**Search over pressure for a target lattice parameter c of LiV4BiO12 (P-1)**

Goal: a lattice parameter c of 6.9883 Å (tolerance 0.0050 Å) for LiV4BiO12 (P-1), by adjusting the pressure. Method: r2SCAN in VASP 6.6.1. The available settings are limited to 0, 2.5, 5, 7.5 and 10 GPa, and I have no runs at any other value.

I began with a run at 0 GPa, which gave 7.1001 Å. The value so far is too high. Since pressure usually shortens the lattice parameters, I moved to 2.5 GPa, which gave 7.0612 Å. From a straight line through the last two runs I expected the target near 7.2 GPa. The run at 7.5 GPa, the nearest setting, gave 6.9986 Å. That moved toward the target but fell short. Going further, to 10 GPa, gave 6.9711 Å. This search stops without a setting that meets the tolerance. The target of 6.9883 Å falls between the results of the adjacent settings 7.5 GPa and 10 GPa, and neither is close enough. The best available is 7.5 GPa, which gave 6.9986 Å. A linear estimate between them places the target at about 8.4 GPa.